Matching a wanted ionisation energy within a set of films with (11-20) faces

The target is an ionisation energy of 5.63 eV, within 0.05 eV. There are 12 films with (11-20) faces to choose from. Each is calculated in turn with PBE in SIESTA. Before these calculations, the structures had been relaxed with PBEsol.

The band gap of every candidate is known from earlier calculations. We list them below.

| candidate | crystal structure | film | band gap (eV) |
|---|---|---|---|
| In3Sb2As(11-20) | P3m1 | 4.5 Å | 1.333 |
| AlN(11-20) | wurtzite | 7.8 Å | 2.850 |
| LaAlH6(11-20) | R-3m | 12.9 Å | 2.269 |
| Ga2SbP(11-20) | P3m1 | 8.1 Å | 1.123 |
| SiGe2Sn(11-20) | R3m | 8.2 Å, H-capped | 1.155 |
| MnZnTe2(11-20) | R3m | 6.5 Å | 0.158 |
| Ge(11-20) | P6_3/mmc | 4.0 Å, H-capped | 2.938 |
| In2AsP(11-20) | P3m1 | 4.2 Å | 1.940 |
| Al3In2As5(11-20) | R3m | 4.1 Å | 1.844 |
| ZnSiN2(11-20) | R3m | 6.1 Å | 1.521 |
| ScAlN2(11-20) | P3m1 | 5.0 Å | 1.811 |
| MgAlInO4(11-20) | R3m | 4.9 Å | 1.735 |

For films with (11-20) faces, earlier results link the band gap and the ionisation energy. A larger band gap mostly means a higher ionisation energy. The choice of candidates follows this rule.

The search begins with Ga2SbP(11-20). Its ionisation energy is 4.80 eV. Too low. A crystal with a larger band gap is next. LaAlH6(11-20) has 2.269 eV and gives 5.25 eV. This is under the target. Next is AlN(11-20), with a larger band gap of 2.850 eV. The result is 5.64 eV. This crystal is the one we looked for. The search ends here.